Tuning the lattice parameter b of Mg2ZnO3 (Pmmm) by pressure

Find the pressure at which Mg2ZnO3 (Pmmm) has a lattice parameter b of 4.198 Å, within 0.002 Å. The runs use PBEsol in VASP. The available settings are limited to 0, 1.5, 3, 4.5 and 6 GPa.

A first run at 6 GPa yields 4.183 Å. So far the result is too low, and pressure usually shortens the lattice parameters. This points to 3 GPa, which gives 4.205 Å. By a straight line through the last two runs, the target lies at about 4.0 GPa. Running 4.5 GPa, the closest available, yields 4.194 Å. The target 4.198 Å falls between the results for the adjacent settings 3 GPa and 4.5 GPa, and neither lies within the tolerance. The closest result is 4.194 Å, for 4.5 GPa. A linear estimate gives about 4.0 GPa.